The task is to find the strain along [0001] under uniaxial stress at which RbAu3Se2 (P-3m1) has a minimum direct gap of 3.855 eV, give or take 0.004 eV. We use GLLB-SC in GPAW and try one setting after another. The structures used here were not relaxed with the same method but had been relaxed beforehand with PBE. Only -0.75, 0, +0.75 and +1.5 % are available as settings for the runs, and any answer must be chosen from among them.

To get started, we calculate at +1.5 % and obtain 3.773 eV.
Since the first run sat at the edge of the available settings and its value was too low, all remaining candidates lie on one side. Of these, 0 % comes next, and it gives 3.827 eV.
From a linear estimate based on the latest two runs, the target should be reached at about -0.78 %. We choose -0.75 % as the nearest setting and obtain 3.855 eV.
That result is close enough to the target, 3.855 eV, and the search ends after three runs.